The question addressed here is what pressure gives Pb4SeS3 (R-3m) a lattice parameter a of 4.147 Å, within 0.007 Å. It is answered by a sequence of PBE calculations in VASP. Calculations are available only at the following settings: 0, 1.5, 3 and 6 GPa.

The first run, at 1.5 GPa, gives 4.245 Å. So far the result is too high. It is known that pressure usually shortens the lattice parameters. The search therefore moves to 3 GPa, which yields 4.211 Å. From the last two runs, a linear estimate puts the target at about 5.8 GPa. Of the settings available, 6 GPa lies closest, and there the result is 4.151 Å. The deviation from the target is within the tolerance, and the search stops here.

Each of the preceding runs appears below, listed in the order of calculation.

| pressure (GPa) | a (Å) |
|---|---|
| 1.5 | 4.245 |
| 3 | 4.211 |
| 6 | 4.151 |